The workflow calculates the band gap of 13 crystals of space group P6_3/mmc that contain selenium, one at a time. It stops when a result lies within 0.050 eV of 0.520 eV. The calculations use PBE in VASP.

Earlier calculations provide the starting data. The table lists the mean nearest-neighbour distance for each candidate.

<table>
<tr><th>candidate</th><th>mean nearest-neighbour distance (Å)</th></tr>
<tr><td>Na2Se</td><td>2.97</td></tr>
<tr><td>CdSe</td><td>2.68</td></tr>
<tr><td>BaZrSe3</td><td>2.88</td></tr>
<tr><td>Fe3Se2S</td><td>2.43</td></tr>
<tr><td>GaInSe3</td><td>2.63</td></tr>
<tr><td>NaNbSe2</td><td>2.72</td></tr>
<tr><td>AlInSe3</td><td>2.59</td></tr>
<tr><td>PbSe</td><td>3.01</td></tr>
<tr><td>InCuSe2</td><td>2.40</td></tr>
<tr><td>Cs2Se</td><td>3.69</td></tr>
<tr><td>AlAuSe2</td><td>2.47</td></tr>
<tr><td>CuSe</td><td>2.39</td></tr>
<tr><td>KNbSe2</td><td>2.80</td></tr>
</table>

For crystals of space group P6_3/mmc that contain selenium, earlier results show a trend. Where the mean nearest-neighbour distance is larger, the band gap is mostly larger. The choice of candidates follows this trend. The first calculation is for GaInSe3. The band gap is 0.000 eV. The result lies below the target. The search moves to a larger mean nearest-neighbour distance. The next candidate is Na2Se, with 2.97 Å. It yields 1.088 eV. A straight line through the last two results puts the target at a mean nearest-neighbour distance of about 2.79 Å. Among the remaining candidates, KNbSe2 comes nearest, at 2.80 Å. It gives 0.672 eV. From the two latest results, a linear estimate puts the target at a mean nearest-neighbour distance of 2.74 Å. The next candidate is NaNbSe2, whose mean nearest-neighbour distance is 2.72 Å. The calculation gives 0.486 eV. Its result matches the target of 0.520 eV within the tolerance. This crystal is the one sought.